Among 14 crystals of four elements, the one with a band gap of 0.60 eV, within 0.10 eV, is sought. Candidates are calculated one after another with PBEsol, using CP2K. Values of formation energy from earlier calculations are available for all candidates and are given below.

\begin{tabular}{lr}
\hline
candidate & formation energy (eV/atom) \\
\hline
Hf2CoNi3Si4 (Cm) & -0.823 \\
Pd3Ir3Si2Ge (P-6) & -0.417 \\
AlGaIn2S6 (R3) & -0.714 \\
HfSi2GeO8 (I-4m2) & -2.526 \\
MnGaNiPt (F-43m) & -0.415 \\
Sc3Al2InN6 (Cm) & -1.396 \\
LiInCuAu (F-43m) & -0.284 \\
Y2TaNbO8 (P2) & -3.328 \\
LuScTa2O8 (I-4m2) & -3.151 \\
Cd4SiSnO8 (F-43m) & -1.466 \\
HfTi3Si2Ge2 (Pm) & -0.724 \\
Mg2HfSnO6 (R3) & -2.656 \\
Pd3Pt3Si2Ge (P-6) & -0.654 \\
Ba2SrTi3O9 (P-3m1) & -3.234 \\
\hline
\end{tabular}

Among crystals of four elements, earlier calculations indicate that those with a higher formation energy generally have a smaller band gap, and the selection was made on this basis. The first candidate is MnGaNiPt, with a calculated band gap of 0.00 eV. To raise the result, a candidate with a lower formation energy is selected: HfTi3Si2Ge2 (-0.724 eV/atom), giving 0.00 eV. The value falls short of the target. The next candidate therefore has a lower formation energy: Sc3Al2InN6, at -1.396 eV/atom, which gives 0.65 eV. As the result lies within the tolerance, the search ended with this crystal.